Goal: find the biaxial strain in the (0001) plane at which the band gap of MgZnSe2 (R3m) reaches 1.61 eV, within 0.01 eV. Calculations with LDA in GPAW 26.7.0 answer this. Possible settings: -0.75, 0, +0.75 and +1.5 % only.

Starting at +0.75 %: 1.54 eV. The value is below the target. A single run says nothing about direction, so +1.5 % is tried as well and gives 1.44 eV. A linear estimate from the last two runs points to about +0.23 %. The closest available setting, 0 %, gives 1.59 eV. The last step went the right way but not far enough, so the next run is at -0.75 %, further on. It gives 1.61 eV. Close enough to 1.61 eV, and the search stops here.

Runs described so far, listed in the order made:

| strain (%) | band gap (eV) |
|---|---|
| 0.75 | 1.54 |
| 1.5 | 1.44 |
| 0 | 1.59 |
| -0.75 | 1.61 |